At what strain along [1-100] under uniaxial stress does SiC (wurtzite) reach a mean nearest-neighbour distance of 1.848 Å, within 0.001 Å? To find out, I run calculations with LDA in GPAW. Runs are possible only at the following settings: -3, -2, -1 and 0 %.

The run at −2 % comes out at 1.857 Å. So far the result is too high. It is known that stretching a crystal usually moves its atoms apart. That points to −3 % as the next setting, and it gives 1.848 Å. The target of 1.848 Å is now met within the tolerance, so the search ends after two runs.